At which pressure does the density of Pd2Si (P6_3/mmc) come to 9.495 g/cm³, within 0.020 g/cm³? We answer this with PET-OMat-S calculations in UPET 0.3.1. Only the following settings can be computed: 0, 1.5, 3, 4.5 and 6 GPa.

The search begins at 3 GPa. This gives 9.412 g/cm³. The value so far is too low. We know that pressure raises the density. The next setting is therefore 6 GPa. It gives 9.563 g/cm³. From the last two runs, a straight line gives about 4.6 GPa. We take 4.5 GPa, the nearest setting. It returns 9.489 g/cm³. This matches the target of 9.495 g/cm³ within the tolerance. The search ends after three runs.